For Zr4Se3S5 (single layer), at which biaxial strain in its plane does the band gap come to 0.726 eV within 0.020 eV? This is settled by PBEsol calculations in GPAW. Runs can only be done at 0, +0.8, +1.6 and +3.2 %. Nothing in between is available.

A first calculation at 0 % comes out at 0.613 eV. Value too low on the first run, at the limit of the range. With only one side left to try, +0.8 % is the obvious next step. It returns 0.712 eV. That is within the tolerance of the target, so the search stops here after two runs.